Using PET-OMAD-S in UPET 0.3.1, we looked for the pressure at which the volume per atom of ScGaSi2O7 (C2) comes to 10.389 Å³, allowing a deviation of 0.060 Å³. The available runs are restricted to 0, 5, 10 and 15 GPa, and intermediate settings were not computed.

The first run, at 0 GPa, gives 10.877 Å³.
So far the result is too high. Because pressure lowers the volume per atom, the search continued with 5 GPa and obtained 10.564 Å³.
From a straight line through the two latest points, the target should lie at about 7.8 GPa. The closest setting, 10 GPa, gives 10.277 Å³.
The search ends without a match. The settings 5 GPa and 10 GPa are neighbours, and the target of 10.389 Å³ falls between their results, yet both miss the tolerance. The closest result, 10.277 Å³, comes from 10 GPa. Interpolating linearly between the two suggests about 8.0 GPa.